This report tracks a search among 8 crystals of three elements for a degree of spin polarisation near the Fermi level of 69 % within 2 %, using PBE+U in GPAW 26.7.0, one candidate per run. The crystal structures were relaxed beforehand with PBE. The mean atomic mass of each candidate is already known:

```
candidate                 mean atomic mass (u)
CaVO3 (cubic perovskite)                    28
V3C2F (P-4m2)                               33
MgCuO2 (P3m1)                               30
VWO4 (I-4m2)                                50
TaRuO4 (Cmmm)                               58
VWO4 (Cmmm)                                 50
Ni2TeO (P2_1/m)                             65
CuSnF6 (R-3)                                37
```

Among crystals of three elements, a higher mean atomic mass has mostly gone with a lower degree of spin polarisation near the Fermi level in earlier results, and the choice follows this.

V3C2F comes first and gives 88 %. This is too high, so next is a crystal with a higher mean atomic mass: VWO4 (I-4m2), with 50 u. It gives 77 %. Linear estimate from the last two results: mean atomic mass about 62 u. Nearest remaining: Ni2TeO, with 65 u, giving 70 %. With the target, 69 %, met, this is the crystal sought. The search ends after three runs.